**How to set the pressure so that ZrTaSiC (R3m) reaches a chosen lattice parameter a**

The question is at which pressure the lattice parameter a of ZrTaSiC (R3m) reaches 3.179 Å, within 0.004 Å. I answered it with PBE calculations in VASP. For this one, runs can be done at 0, 4, 8 and 16 GPa and nowhere in between.

At 0 GPa the result is 3.226 Å. At this point the result is too high. The physics helps here: pressure usually shortens the lattice parameters. So 4 GPa is the sensible next step, and it returns 3.201 Å. A straight line through the last two runs reaches the target at about 7.5 GPa. The nearest available setting is 8 GPa, which gives 3.179 Å. That meets the target within the tolerance, and the search ends here.